For 9 crystals of four elements, the density is not yet known. The crystal that reaches 6.614 g/cm³, within 0.200 g/cm³, is located by calculating the candidates successively with PBEsol in GPAW.

The following table gives the mean atomic mass of every candidate, which is available beforehand:

| candidate | mean atomic mass (u) |
|---|---|
| SiGe5SnC5 (Pm) | 48 |
| Nb4Al2CN (P-3m1) | 56 |
| Ti2PdWSi4 (Pm) | 62 |
| NaPCO (R3m) | 20 |
| NbSnPb2O6 (P4/mmm) | 72 |
| La2YScO6 (P4/mmm) | 51 |
| InCuAgSn (Pm) | 101 |
| CaSbAsO6 (P312) | 37 |
| LiGa3Hg3Bi (P4mm) | 128 |

Earlier results for crystals of four elements show that those with a higher mean atomic mass mostly have a higher density. This guides the choice of candidates.

For SiGe5SnC5, the first candidate, the calculation yields 5.651 g/cm³.

Since the value is too low, Ti2PdWSi4 is calculated next, its mean atomic mass (62 u) being higher. The result is 7.171 g/cm³.

A straight line through the last two results places the target at a mean atomic mass of about 57 u. Of the remaining candidates, Nb4Al2CN comes nearest (56 u), and it gives 6.680 g/cm³.

This value agrees with the target of 6.614 g/cm³ within the tolerance, so this crystal is the one sought.